Our goal here: a density of 4.898 g/cm³ for SiGe5N8 (Pm), within 0.010 g/cm³, by choosing the right biaxial strain in the (001) plane. All runs are done with PBEsol in GPAW. You can pick from -2.4, -1.2, 0, +1.2 and +2.4 %, and no other settings are possible for the runs.

The first run, at −1.2 %, gives 4.961 g/cm³. We know that stretching a crystal usually lowers its density. With the current value too high, that points towards 0 %, and the run there gives 4.892 g/cm³. That is close enough to 4.898 g/cm³, and the search ends after two runs.